Searching among crystals that contain magnesium for a prescribed minimum direct gap

This section follows a search among 10 crystals that contain magnesium for a minimum direct gap of 1.004 eV, within 0.080 eV, in which the candidates are calculated one at a time with G0W0@PBE in ABINIT 10.8.3. The crystal structures used here had been relaxed beforehand with PBE. For guidance we have the mean atomic mass of each candidate, which is known in advance and given in the following table.

| candidate | mean atomic mass (u) |
|---|---|
| MgCd2TeSe2 (P3m1) | 89.11 |
| SrMg2As2 (P-3m1) | 57.21 |
| SrMg2Bi2 (P-3m1) | 110.84 |
| Mg2TeS (P3m1) | 52.07 |
| SrMg2P2 (P-3m1) | 39.64 |
| SrMg2Sb2 (P-3m1) | 75.95 |
| BaMg2Bi2 (P-3m1) | 120.78 |
| KMgSb (P4/nmm) | 61.72 |
| MgO (P6_3/mmc) | 20.15 |
| BaMg2Sb2 (P-3m1) | 85.89 |

Earlier results for crystals that contain magnesium show that those with a higher mean atomic mass mostly have a smaller minimum direct gap. This guides the choice among the candidates. Taking MgO as the first candidate, we obtain a minimum direct gap of 5.515 eV. This is too high, so a crystal with a higher mean atomic mass comes next: BaMg2Bi2, whose mean atomic mass is 120.78 u. It gives 0.988 eV. That agrees with 1.004 eV within the tolerance, so this crystal is the one we were looking for.